Using PBE in VASP, we search for the biaxial strain in the (001) plane at which the density of NbSbO5 (Cc) comes to 5.83 g/cm³, allowing a deviation of 0.01 g/cm³. We can run the calculation only at -2.4, -1.6, -0.8 and 0 %.

The first run, at −0.8 %, gives 5.77 g/cm³. So far the value is too low. Given that stretching a crystal usually lowers its density, the search turns to −1.6 %, where the calculation yields 5.83 g/cm³. The value falls within the tolerance, which concludes the search.